For GeO2 (rutile), the aim is to find the biaxial strain in the (110) plane at which the minimum direct gap comes to 1.26 eV within 0.02 eV. Calculations with LDA, carried out in FLEUR MaX-R8.1, settle the matter. It should be said that the structures were not relaxed in these calculations but had been relaxed beforehand with PBEsol. Only the settings 0, +0.5, +1 and +1.5 % are open to calculation, which means that the value in question has to be located within this fixed set.

The search opens with a run at 0 %, which gives 1.50 eV. The search began at an end of the available settings, where the result proved too high. With every remaining option on the opposite side, the natural next step was +0.5 %, and it produced 1.37 eV.

Drawing a straight line through the last two points, one expects the target near +0.92 %. The run at +1 %, the nearest setting to this, yields 1.25 eV. This meets the target 1.26 eV within the tolerance, which concludes the search after three runs.